## Which of the crystals of space group Imm2 has the wanted effective hole mass

Which of 10 crystals of space group Imm2 has an effective hole mass of 0.497 mₑ, within 0.030 mₑ? We calculate the effective hole mass for one candidate at a time with LDA in VASP 6.6.1.

For each candidate the minimum direct gap is already known from previous calculations, as shown below.

```
candidate	minimum direct gap (eV)
Li2Bi2Se3S	0.62
AlIn2AsP2	1.03
LaLuAl2O6	4.40
MgZn2Te3	1.55
MgZn2S3	2.47
MgZn2Se3	1.63
Hg4PbSe5	0.66
Mg2Zn3Te4Se	1.35
B3SbAsP	0.50
ScAlGaN3	1.97
```

Among crystals of space group Imm2, a larger minimum direct gap has mostly gone with a larger effective hole mass in earlier results. The search uses this to choose candidates.

1. Starting with MgZn2Te3, we get 0.243 mₑ.
2. Since the value is below the target, the next choice is ScAlGaN3, whose minimum direct gap is larger at 1.97 eV. The result is 0.514 mₑ.

This crystal meets the target of 0.497 mₑ, and the search stops here.